Point defects in crystals that contain sulfur: selection by change in volume per atom

Which of 14 point defects in crystals that contain sulfur has a change in volume per atom of -3.2 %, within 0.2 %? The change in volume per atom is calculated with rev-vdW-DF2 in VASP, one candidate at a time.

Values of distance to the site's neighbours from prior calculations are available for all candidates:

| candidate | crystal structure | defect | mean distance to neighbours (Å) |
|---|---|---|---|
| MnPS3 | C2/m | Co-doped, cell of 30 atoms | 2.4791 |
| ZrTi2S6 | P-3m1 | 16.7% Br | 2.7573 |
| W4SeS7 | P3m1 | Cl-doped, cell of 36 atoms | 2.5409 |
| GeS | Pnma | 6.25% In | 2.6695 |
| Nb2W2SeS7 | P3m1 | 4.76% Sb | 2.9502 |
| ZrTiSeS3 | P3m1 | Hf-doped, cell of 24 atoms | 2.5282 |
| Ga2SeS | R3m | As-doped, cell of 32 atoms | 2.4225 |
| Hf3SeS5 | P3m1 | Zr-doped, cell of 36 atoms | 2.6189 |
| CrMoSe2S2 | P3m1 | 12.5% P | 2.4133 |
| Sn2H2S | C2/m | N-doped, cell of 30 atoms | 2.9298 |
| ZnSnS2 | R-3m | As-doped, cell of 32 atoms | 2.3702 |
| NbWTe2S2 | P-6m2 | Re-doped, cell of 24 atoms | 2.4316 |
| W2TeSeS2 | P3m1 | Nb-doped, cell of 24 atoms | 2.6009 |
| TiSn2S6 | P-3m1 | Sb-doped, cell of 36 atoms | 2.6139 |

The choice is guided by earlier results for point defects in crystals that contain sulfur: in these, a larger distance to the site's neighbours mostly accompanies a larger change in volume per atom.

The calculation for GeS with 6.25% In, the first candidate, gives a change in volume per atom of 0.4 %.

The value lies above the target. The next candidate has a smaller distance to the site's neighbours: CrMoSe2S2 with 12.5% P, at 2.4133 Å, which gives -2.5 %.

As the value is above the target, As-doped ZnSnS2 is tried next, having a smaller distance to the site's neighbours (2.3702 Å). It yields -3.2 %.

The crystal therefore meets the requirement, and the search stops after three runs.